This search aims to identify, among 12 crystals that contain sulfur, one whose minimum direct gap equals 3.861 eV within 0.080 eV. The minimum direct gap of each candidate is computed individually with PBEsol+D3(BJ) in GPAW 26.7.0. Structural relaxation had been performed separately, with r2SCAN, before the values reported here were computed.

Values of mean atomic mass, already available for each candidate, are as follows.

| candidate | structure | mean atomic mass (u) |
|---|---|---|
| SnSbPS6 | R3 | 52 |
| Mg2Zn4Te3S3 | Cm | 66 |
| Cd5PbSe3S3 | P3m1 | 92 |
| Cu2HgSiTeSeS2 | Cm | 78 |
| Mg6Te2Se3S | P3m1 | 56 |
| ZnCd5Se3S3 | P3m1 | 80 |
| MgZn4S5 | I-4 | 45 |
| MgCd5Se3S3 | P3m1 | 77 |
| SrC2S2N2 | C2/c | 29 |
| SrSnS3 | P6_3mc | 61 |
| Sr2Au2SeSF2 | P4mm | 90 |
| Zn2GaAgS4 | Pmn2_1 | 55 |

In earlier results for crystals that contain sulfur, the mean atomic masses and minimum direct gaps mostly move in opposite directions: a higher mean atomic mass goes with a smaller minimum direct gap. The search draws on this. The first candidate is Mg2Zn4Te3S3, with a calculated minimum direct gap of 0.629 eV. This is below the target, so a crystal with a lower mean atomic mass is taken next. The choice is SrC2S2N2, whose mean atomic mass is 29 u, and it gives 3.822 eV. This crystal is therefore the one sought, and the search ends here.